A search over the strain along [11-20] under uniaxial stress for a desired maximum zone-centre phonon frequency without LO shift in SiS2 (CdI2 type)

This section seeks the strain along [11-20] under uniaxial stress for which SiS2 (CdI2 type) attains a maximum zone-centre phonon frequency without LO shift of 547.95 cm⁻¹, allowing a deviation of 0.40 cm⁻¹. The maximum zone-centre phonon frequency without LO shift is calculated with optB88-vdW using VASP. Runs were possible at -1, -0.5, 0, +0.5 and +1 % only, and the discussion below is confined to these settings.

A first run is made at −1 %, yielding 554.66 cm⁻¹. With the initial run placed at the end of the range and its result lying above the target, every remaining candidate setting lies on a single side. Of these, −0.5 % is taken next, and it gives 552.28 cm⁻¹. Linear estimation from the two latest runs suggests a setting of about +0.41 %. The nearest available choice, +0.5 %, is calculated next and yields 547.86 cm⁻¹. This lies within the tolerance, and the search therefore ends after three runs.